The search covers 12 crystals of space group P4/mmm that contain oxygen. The goal is a volume per atom of 25.639 Å³, within 0.100 Å³. One by one, candidates get a MACE-MPA-0+D3(BJ) calculation in MACE.

For each candidate, the table shows its known mean atomic mass.

```
candidate  mean atomic mass (u)
Ca2ZrTiO6                    32
Sr6GeSnO2                    75
BaSrTi2O6                    42
Sr2ZrHfO6                    54
Ca2TiSnO6                    34
Li2TaNbO6                    38
K2TaNbO6                     45
CsZr2BiO6                    62
Na2TaNbO6                    42
Sr2TiSnO6                    44
SrCaSn2O6                    46
Ba2TiPbO6                    63
```

For crystals of space group P4/mmm that contain oxygen, earlier results point one way. When the mean atomic mass is higher, the volume per atom is mostly larger too. That helps decide which candidate to try.

Sr2ZrHfO6 comes first. It gives 14.262 Å³. Too low. Sr6GeSnO2 has a higher mean atomic mass, namely 75 u, so it comes next. It gives 25.665 Å³. Sr6GeSnO2 meets the target of 25.639 Å³, with 25.665 Å³. The search took two runs.